In search of the right share of Al replaced by Ga: the volume per atom of LaAlO3 (cubic perovskite)

The aim here is to find the share of Al replaced by Ga at which LaAlO3 (cubic perovskite) attains a volume per atom of 11.98 Å³, to within 0.05 Å³. The answer comes from calculations with PBE, run in VASP. Within this study, a crystal can be computed at 0, 33.3, 66.7 and 100 % only.

Starting at 0 % gives a value of 11.07 Å³. Since the first run already used an extreme setting and its result came out too low, there was no choice about the direction of the next step. That step was 33.3 %, with a result of 11.37 Å³.

That moved in the right direction, though not sufficiently. Continuing to 66.7 % yields 11.68 Å³. Drawing a straight line through the last two points places the target near 99 %. The run is made at 100 %, the nearest possible setting, and returns 12.01 Å³. With this result inside the tolerance, the search is complete after four runs.